At which biaxial strain in the (001) plane does ZrHfW4 (F-43m) reach a volume per atom of 19.1 Å³, within 0.1 Å³? PBE calculations in VASP answer this. The calculations can be run at 0, +1.5, +3 and +4.5 % and at no other setting.

The first run, at +1.5 %, gives 18.8 Å³.

The value is too low. Since stretching a crystal usually gives it more volume, the next setting is +3 %, which gives 19.1 Å³. This matches 19.1 Å³ within the tolerance. The search ends after two runs.